## Crystals that contain antimony: selection by minimum direct gap

This section searches 13 crystals that contain antimony for one with a minimum direct gap of 0.347 eV to within 0.060 eV, calculating the minimum direct gap of each candidate in turn with PBE+D3(BJ) in VASP. Each candidate is listed with its mean atomic mass, which is already known.

```
candidate    structure  mean atomic mass (u)
Sb4Te2SeS3          Pm                  91.7
BiSb3Te3Se3         Cm                 119.4
Al2B4SbN5         Amm2                  24.1
CuBiSbCl          P3m1                 107.4
BiSbTe2Se           Cm                 133.0
Sb4TeSeS2I4         Pm                 105.4
NaSbI2Cl2         P3m1                  78.2
BiSbTe3           P2/m                 142.7
GaSbS3            C2/m                  57.5
Sb2S3            P-3m1                  67.9
Bi3SbTe6            Cm                 151.4
CuSbBr2F2       Pmn2_1                  63.9
InBi2SbSe6         R3m                 112.8
```

Earlier results for crystals that contain antimony show that those with a higher mean atomic mass mostly have a smaller minimum direct gap. This guides the choice of candidates.

The search begins with BiSbTe2Se, for which the calculated minimum direct gap is 0.200 eV. Below target, so the next choice is BiSb3Te3Se3, with a lower mean atomic mass of 119.4 u. It yields 0.167 eV. Contrary to the rule, BiSb3Te3Se3 lies further from the target than the previous candidate, so the mean atomic mass does not determine the result alone. Since the result falls short of the target, the search turns to CuBiSbCl, whose mean atomic mass is lower, at 107.4 u. Its result is 0.678 eV. Linear estimate from the last two points: target at a mean atomic mass of about 115.2 u. Closest remaining candidate: InBi2SbSe6, at 112.8 u. Result: 0.321 eV. InBi2SbSe6 gives 0.321 eV and so meets the target.